## Selecting among crystals of space group P312 by elastic constant C33

To find a crystal among 14 crystals of space group P312 with an elastic constant C33 of 203 GPa to within 7 GPa, sequential MACE-MPA-0 calculations were carried out in MACE 0.3.16.

Earlier calculations had provided the formation energy for every candidate, as summarised in the following table.

| candidate | formation energy (eV/atom) |
|---|---|
| SrPtTeO6 | −1.61 |
| Al7Rh3WMo | −0.42 |
| Al10WMo | −0.20 |
| Al7Ir3WMo | −0.39 |
| LuTiTeO6 | −2.55 |
| SrNbAsO6 | −2.39 |
| InAg5SbO6 | −0.86 |
| TaPbAsO6 | −2.04 |
| LuTiSeO6 | −2.38 |
| BaNbAsO6 | −2.38 |
| TiAl10W | −0.19 |
| LuTiSO6 | −2.36 |
| NbAl10W | −0.21 |
| InAg5PO6 | −0.89 |

Previous results on crystals of space group P312 showed the formation energy and the elastic constant C33 mostly rising together, those with a higher formation energy having a higher elastic constant C33. This guided the search. We began with TaPbAsO6, which gave 107 GPa. The result fell short of the target, so a candidate with a higher formation energy was calculated next. For InAg5SbO6, with −0.86 eV/atom, the result was 203 GPa. The search among crystals ended here, as this candidate matched the target within the tolerance.